Worked example: choosing from crystals of space group R-3m that contain chlorine by bulk modulus

Among 9 crystals of space group R-3m that contain chlorine, which one has a bulk modulus equal to 24.27 GPa, to within 0.30 GPa? We answer this by calculating the bulk modulus of candidates in turn, using rev-vdW-DF2 in VASP.

We begin with the mean nearest-neighbour distance of each candidate, known from previous calculations and set out below.

```
candidate,mean nearest-neighbour distance (Å)
SnPbCl4,2.90
CoCl2,2.41
FeCl2,2.45
MgCl2,2.51
La2GeCl2,2.97
NiCl2,2.38
MnCl2,2.53
CaCl2,2.75
HgCl2,2.71
```

In earlier results for crystals of space group R-3m that contain chlorine, those with a larger mean nearest-neighbour distance have mostly had a lower bulk modulus, so we choose candidates with this in mind. We begin with HgCl2, and its bulk modulus is found to be 22.22 GPa. To bring the value up, we move to MnCl2, whose mean nearest-neighbour distance of 2.53 Å is smaller. Its result is 24.41 GPa. So this is the crystal we were seeking, and no further candidates need be examined.